This report tracks a search: we vary the share of Ga replaced by Al for Ga2TeSeS (Cc) until its reflectance at 589 nm reaches 21.0 % within 0.2 %, calculating with r2SCAN in VASP 6.6.1. At present the workflow accepts just the settings 0, 25, 50, 75 and 100 %.

Our first run uses 0 % and returns 23.6 %. At the outermost setting the first run gives a value that is too high. The remaining candidates all lie on one side, and the next run, with 50 %, gives 21.5 %.

The change goes the right way but does not reach the target yet. A run further on, at 75 %, gives 20.6 %. No setting meets the tolerance. The neighbouring settings 50 % and 75 % bracket 21.0 %, and 75 % comes closest with 20.6 %. Interpolating linearly between them puts the target at about 64 %.

The table below lists all runs described above, in the order in which we made them.

```
share replaced (%)  reflectance at 589 nm (%)
0                                        23.6
50                                       21.5
75                                       20.6
```